Selecting from sheets that contain iodine a crystal with a wanted electron affinity

Which of these 12 sheets that contain iodine reaches an electron affinity of 3.0 eV, within 0.1 eV? Candidates are calculated singly with LDA in CP2K. From earlier calculations, the candidates have the following values of band gap.

| candidate | form | band gap (eV) |
|---|---|---|
| InI3 | single layer | 1.7 |
| CdI2 | 2 layers | 2.3 |
| YBiI6 | 2 layers | 2.8 |
| TiPbI3Cl3 | single layer | 1.2 |
| ZrI2 | single layer | 0.4 |
| GeSnPI | single layer | 1.0 |
| LaIO | single layer | 3.8 |
| BiSbI6 | single layer | 2.2 |
| SbI3 | single layer | 2.1 |
| MnI2 | 3 layers | 0.9 |
| ZnHgI4 | single layer | 1.1 |
| BiI3 | 3 layers | 2.3 |

Use the trend found earlier for sheets that contain iodine: a larger band gap mostly means a smaller electron affinity.

First, CdI2. Its electron affinity comes out as 4.1 eV. The result is above the target, so we move to a larger band gap and take LaIO, at 3.8 eV. Result: 3.0 eV. This is the one looked for. It agrees with 3.0 eV within the tolerance.